To find the thickness of a hydrogen-capped film with (111) faces that brings the minimum direct gap of C (diamond) to 3.098 eV (tolerance 0.030 eV), we ran a series of r2SCAN+rVV10 calculations in VASP. Each structure had been relaxed with r2SCAN before the present calculations. Within this study, runs can be made at 4.1, 10.3, 16.5 and 22.6 Å and at no other setting.

Starting from 4.1 Å, we obtain 3.403 eV. 16.5 Å was tried next, because the first run, made at the end of the range of settings, gave a value that was too high and left candidates on one side only. It gave 2.941 eV.

With the target bracketed by 4.1 Å and 16.5 Å, a run at the intermediate setting 10.3 Å yields 3.094 eV. The result agrees with the target of 3.098 eV within the tolerance, so the search stopped here.

For completeness, the table below gives every run described above in chronological order.

```
thickness (Å)  minimum direct gap (eV)
4.1                              3.403
16.5                             2.941
10.3                             3.094
```